**Finding the biaxial strain in the (001) plane that gives LiBiI4 (Imma) the wanted mean nearest-neighbour distance**

We need the biaxial strain in the (001) plane that brings the mean nearest-neighbour distance of LiBiI4 (Imma) to 3.052 Å, within 0.001 Å. Runs are made with PBE in VASP 6.6.1. The run grid is fixed at -1, -0.5, 0, +0.5 and +1 %. Points between these settings cannot be run.

We begin at 0 % and get 3.061 Å. Current result: too high. From physics, stretching a crystal usually moves its atoms apart. So the search moves to -0.5 %. Result: 3.056 Å.

The last two points, joined by a straight line, hit the target near -0.90 %. Next run: -1 %. Result: 3.052 Å. The target was 3.052 Å. This result is within the tolerance, so the search stops.

For reference, each run is listed below in sequence.

| strain (%) | mean nearest-neighbour distance (Å) |
|---|---|
| 0 | 3.061 |
| -0.5 | 3.056 |
| -1 | 3.052 |